It is to be found which of 9 crystals of space group Cm reaches an estimated Vickers hardness of 4.4 GPa to within 0.1 GPa. For this, PET-OMAD-S calculations in UPET 0.3.1 are run on one candidate at a time. For each candidate, the bulk modulus has been determined in earlier calculations. These values are collected in the table below.

| candidate | bulk modulus (GPa) |
|---|---|
| Ga6AsP5 | 75 |
| Al6As5P | 70 |
| In3SbAsP | 52 |
| AlIn5As6 | 55 |
| In4SbAsP2 | 54 |
| AlGaIn2As4 | 59 |
| Al3In3AsP5 | 71 |
| AlBN2 | 255 |
| Ga7Sb4As3 | 53 |

The selection is guided by a trend seen in earlier results for crystals of space group Cm: where the bulk modulus is higher, the estimated Vickers hardness is mostly higher as well.

A first calculation was made for AlBN2, giving 24.9 GPa. The last result lies above the target, which points to a crystal with a lower bulk modulus. AlIn5As6, at 55 GPa, produces 3.9 GPa. The linear estimate based on the last two results is a bulk modulus of about 60 GPa. Since AlGaIn2As4, with 59 GPa, comes nearest among the remaining candidates, it was chosen, and 4.4 GPa was found. With this result, the crystal sought is identified, and the search is stopped.